The goal is a density of 3.33 g/cm³ for Na3I2Cl (P-3m1), with a tolerance of 0.01 g/cm³, and the setting we vary is the biaxial strain in the (0001) plane. Each run is a PBE+D3 calculation in GPAW 26.7.0. We can only run the calculation at a fixed set of settings, namely -1.5, 0, +1.5 and +3 %.

Starting at +3 %, the result is 3.28 g/cm³.

The value so far is too low. We know that stretching a crystal usually lowers its density, so the next setting should lie on the side that corrects this. That points to 0 %, which gives 3.38 g/cm³.

A straight line through the last two results hits the target at roughly +1.5 %. The nearest setting to that is +1.5 %, which gives 3.33 g/cm³.

This result is within the tolerance, which ends the search.